Candidates are calculated one after another until one has an elastic constant C44 of 119 GPa, within 6 GPa. The pool holds 12 crystals of space group R3m that contain carbon. The method is PET-OMat-S in UPET.

The following table shows the volume per atom for each candidate. The values come from earlier calculations.

| candidate | volume per atom (Å³) |
|---|---|
| Nb4WCN4 | 11.0 |
| Nb4CrCN4 | 10.7 |
| Zn2Ga2C3 | 12.6 |
| HfAlSiC | 14.5 |
| Ti2NbMoC4 | 10.6 |
| Nb3VWC5 | 10.8 |
| Ta2GaC | 14.4 |
| Nb4MoCN4 | 11.0 |
| HfCrSiC | 13.3 |
| Ge5Sn2C | 23.4 |
| Zr2Ti2CN3 | 11.1 |
| TiVWC2 | 11.2 |

The choice of candidate follows a rule for crystals of space group R3m that contain carbon. In earlier results, a larger volume per atom mostly came with a lower elastic constant C44. The calculation for Nb3VWC5 comes first. Its elastic constant C44 is 190 GPa. This is above the target. The next candidate should have a larger volume per atom. The choice is Ta2GaC (14.4 Å³), which gives 124 GPa. This result meets the target of 119 GPa. The search ends with this crystal.